Setting the biaxial strain in the (001) plane to obtain a given mean nearest-neighbour distance for InCuAu2 (P4/mmm)

To find where the mean nearest-neighbour distance of InCuAu2 (P4/mmm) equals 2.8808 Å within 0.0008 Å, we vary the biaxial strain in the (001) plane and calculate each setting with PBE in VASP. We compute this quantity only at 0, +1, +2 and +3 %.

A first calculation at 0 % gives 2.8864 Å. Because the first run sits at an extreme setting and its value exceeds the target, every remaining candidate lies on one side. The next run uses +1 % and yields 2.8803 Å. This run satisfies the tolerance and completes the search. The runs, interpolated, reach precisely 2.8808 Å at approximately +0.92 %.